Crystals that contain lithium screened for formation energy

To identify a crystal with a formation energy of -3.1733 eV/atom (tolerance 0.1000 eV/atom) among 11 crystals that contain lithium, candidates were calculated sequentially with LDA in VASP 6.6.1. The mean atomic mass of each candidate is already known and is listed below.

| candidate | structure | mean atomic mass (u) |
|---|---|---|
| LiF | zinc blende | 13 |
| LiNbFeO4 | Imma | 31 |
| LiGaNi | P-62m | 45 |
| LiTi2BiO6 | R3 | 41 |
| LiPt8 | I4/mmm | 174 |
| LiHf2BiO6 | R3 | 67 |
| Li2InCl5 | I4/m | 38 |
| LiBSe2 | P3m1 | 44 |
| RbCaLi2Se4 | I4mm | 57 |
| Li4SiGe3O10 | P1 | 24 |
| LiGaAuPt | F-43m | 117 |

In earlier results for crystals that contain lithium, mean atomic mass and formation energy mostly increase together. Candidates are chosen accordingly. The search starts with RbCaLi2Se4, which gives -1.2334 eV/atom. Above target. Next is LiF, with a lower mean atomic mass (13 u). Result: -3.1382 eV/atom. The result matches the target, which identifies this crystal as the one sought and ends the search.